# Finding the thickness of a film with (11-20) faces that gives InAgO2 (R-3m) the wanted mean nearest-neighbour distance

At which thickness of a film with (11-20) faces does the mean nearest-neighbour distance of InAgO2 (R-3m) reach 2.067 Å, within 0.001 Å? I ran PBEsol calculations in the unnamed code to find out. The settings we could run are 4.9, 6.6, 8.2 and 9.8 Å. Nothing in between was computed.

At 8.2 Å the result is 2.063 Å. That's too low, and one run doesn't show which way to go, so the next is at 6.6 Å. It gives 2.057 Å. Moving away from the target means turning back. At 9.8 Å the result is 2.067 Å. That meets the target of 2.067 Å within the tolerance. The search is finished.